Task: find the biaxial strain in the (10-10) plane at which the density of ZnCdO2 (R3m) reaches 6.214 g/cm³, within 0.009 g/cm³. Calculations use r2SCAN in the unnamed plane-wave code. Runs are possible at -1.5, 0, +1.5 and +3 % only.

At 0 %, the first calculation gives 6.271 g/cm³.

The last result was too high. The next step follows because stretching a crystal usually lowers its density. It is +1.5 %, which gives 6.211 g/cm³. That meets the target of 6.214 g/cm³ within the tolerance. No further runs are needed.